This workflow searches 11 single layers for one whose work function equals 5.01 eV to within 0.10 eV, calculating candidates one after another with vdW-DF-cx in SIESTA 5.4.2. As a starting point, the workflow draws on earlier calculations of the mean nearest-neighbour distance, listed here for every candidate.

```
candidate  mean nearest-neighbour distance (Å)
CoCl2                                   2.4119
CoO2                                    1.8666
TaWS4                                   2.4326
HfTaSe4                                 2.6293
Mn2FeO6                                 1.8918
TaIN                                    2.3548
TiSnS4                                  2.4793
YCBr                                    2.1847
Nb2PdS6                                 2.4132
AgSiF6                                  1.7769
VPt2Te6                                 2.7153
```

Earlier results for single layers indicate that a larger mean nearest-neighbour distance mostly goes with a smaller work function, and the workflow uses this to choose among the candidates. Beginning with CoCl2, the workflow obtains a work function of 6.12 eV. This is too high, so the next candidate should have a larger mean nearest-neighbour distance. The choice is HfTaSe4, whose mean nearest-neighbour distance is 2.6293 Å, and it gives 5.00 eV. Since the result lies within the tolerance around the target of 5.01 eV, this crystal is the one sought, and the search is complete.